### A worked search: matching a target volume per atom among crystals of three elements

Which of 10 crystals of three elements has a volume per atom of 20.4 Å³, within 0.4 Å³? We calculate the volume per atom with PBE in VASP, one candidate at a time. For every candidate, the mean atomic mass is already known. The table lists it.

```
candidate	structure	mean atomic mass (u)
NiAgSn2	P-3m1	101.0
In2Au3Sn	C2/m	156.5
MnFeCo6	P4/mmm	58.0
MgSiN2	Ima2	20.1
LaMnAl4	Pmma	50.3
Hf3NbN4	R-3m	85.6
SmB5P	P4mm	33.6
Mg5Zn2O7	C2/m	26.0
Mn2TeS	P-6m2	67.4
WSi2C3	Imm2	46.0
```

Earlier results for crystals of three elements show that those with a higher mean atomic mass mostly have a larger volume per atom. We can use this to guide our choice.

First up is MgSiN2, for which we obtain 12.0 Å³. Since the value falls short, we look for a higher mean atomic mass. Hf3NbN4 has 85.6 u, and its result is 11.4 Å³. The result for Hf3NbN4 moved away from the target, against the rule of thumb. So the mean atomic mass is not all that counts, and we go on with the search. To bring the value up toward the target, we try In2Au3Sn, with a higher mean atomic mass of 156.5 u. The result is 23.0 Å³. The result is above the target. Following the rule of thumb, we move to a lower mean atomic mass and choose NiAgSn2 (101.0 u), which gives 20.5 Å³. We are now close enough to the target of 20.4 Å³, and this crystal is the one we wanted.